The question here is which biaxial strain in the (11-20) plane sets the Debye temperature of NaTaN2 (R-3m) to 532.61 K, within 2.00 K, and we answer it with PBEsol calculations in Quantum ESPRESSO 7.5. Calculations are possible at -2.4, -1.6, -0.8 and 0 % and at no intermediate or further settings.

At 0 %, the first run yields 511.01 K. A first result below the target at the outermost setting leaves only one direction open. The search therefore turns to −0.8 % and finds 522.06 K. Drawing a straight line through the last two results, we expect the target at about −1.56 %. The nearest setting, −1.6 %, yields 533.00 K. This is close enough to the target of 532.61 K, which ends the search after three runs.